# A target mean nearest-neighbour distance among crystals of two elements

Which of 11 crystals of two elements has a mean nearest-neighbour distance of 2.19 Å, within 0.05 Å? We calculate the mean nearest-neighbour distance with rev-vdW-DF2 in VASP 6.6.1, one candidate after another. The table below lists the known mean atomic mass of every candidate.

| candidate | structure | mean atomic mass (u) |
|---|---|---|
| GeC | rock salt | 42 |
| PbI2 | R-3m | 154 |
| BN | P-6m2 | 12 |
| TaO2 | CdI2 type | 71 |
| MgS | rock salt | 28 |
| PdS2 | Pbca | 57 |
| SiGe7 | Amm2 | 67 |
| AlSb | wurtzite | 74 |
| NbSe2 | R3m | 84 |
| MnCo3 | Cu3Au type | 58 |
| LuIn3 | Cu3Au type | 130 |

Among crystals of two elements, a higher mean atomic mass mostly goes with a larger mean nearest-neighbour distance, according to earlier results. The search uses this to pick the next candidate. The search starts at MnCo3, whose mean nearest-neighbour distance is 2.44 Å. The result is too high. A lower mean atomic mass points to GeC, with 42 u, and the calculation gives 2.19 Å. The calculation for GeC gives 2.19 Å, which meets the target. The search takes two runs.